Candidates: 10 crystals of space group P1 that contain sulfur. The static permittivity of each is calculated in turn with r2SCAN in the unnamed plane-wave code until one reaches 8.77 within 0.20.

For each candidate, band gap is already available from earlier calculations:

```
candidate    band gap (eV)
In2Se2S                1.7
GaAg2BSe3S             1.6
GeSnSeS3               2.3
GeSn3Se2S6             2.2
Ge3SnSe2S6             2.4
Li2AlInSeS3            3.2
In4Se5S                1.6
GaAg2BSeS3             1.9
Na2H6SeSO10            4.8
Ag2H6SeSO10            2.3
```

Within crystals of space group P1 that contain sulfur, earlier results link a larger band gap to a lower static permittivity in most cases. The selection relies on this.

The search starts with In4Se5S, which gives 12.47. To bring the value down, a crystal with a larger band gap is taken: Li2AlInSeS3, at 3.2 eV. Its result is 7.30. Joining the last two results by a straight line gives a band gap of roughly 2.7 eV for the target. The closest candidate left is Ge3SnSe2S6, with 2.4 eV. It gives 8.49. From a straight line through the two latest results, the target corresponds to a band gap of about 2.2 eV. The next candidate is GeSn3Se2S6, at 2.2 eV, with a result of 8.68. The target of 8.77 is met by this crystal, and the search stops here.